**Adjusting thickness of a film with (100) faces to reach a specified electron affinity in ZnHgSe2 (Pna2_1)**

For ZnHgSe2 (Pna2_1), the thickness of a film with (100) faces is varied until the electron affinity comes to 4.447 eV, within 0.030 eV. The calculations use PBEsol in GPAW 26.7.0. Only the settings 3.6, 7.2, 10.7 and 14.3 Å are available for runs.

At 3.6 Å, the result is 4.063 eV.

Because the first run sat at the edge of the range and its value was too low, the search can only move in one direction. 7.2 Å is next and yields 4.438 eV. This matches the target within tolerance. Two runs in total.